Here is how I searched 10 crystals that contain carbon for a minimum direct gap of 5.26 eV, to within 0.20 eV. Each candidate was calculated separately with HSE06 in VASP. The structures themselves come from an earlier relaxation with r2SCAN.

Here are the candidates with their mean atomic mass, which I had beforehand:

<table>
<tr><th>candidate</th><th>mean atomic mass (u)</th></tr>
<tr><td>LuScC3N6 (Cm)</td><td>30.91</td></tr>
<tr><td>NaCNO (R3m)</td><td>16.25</td></tr>
<tr><td>SiCN2 (Pmn2_1)</td><td>17.03</td></tr>
<tr><td>SiC (zinc blende)</td><td>20.05</td></tr>
<tr><td>Si3Ge3SnC (Cm)</td><td>54.11</td></tr>
<tr><td>Si7C (I-42m)</td><td>26.08</td></tr>
<tr><td>MgCN2 (P6_3/mmc)</td><td>16.08</td></tr>
<tr><td>Zr2HfSiC4 (P3m1)</td><td>54.63</td></tr>
<tr><td>Al2CO (I-42d)</td><td>20.49</td></tr>
<tr><td>GeC (P6_3mc)</td><td>42.32</td></tr>
</table>

The choice was guided by earlier results on crystals that contain carbon: those with a higher mean atomic mass mostly have a smaller minimum direct gap. The first candidate was Al2CO. Its minimum direct gap is 3.30 eV. That was too low. I tried MgCN2 next, with a mean atomic mass of 16.08 u, which is lower, and found 5.36 eV. So this is the crystal I was looking for, and I stopped after two runs.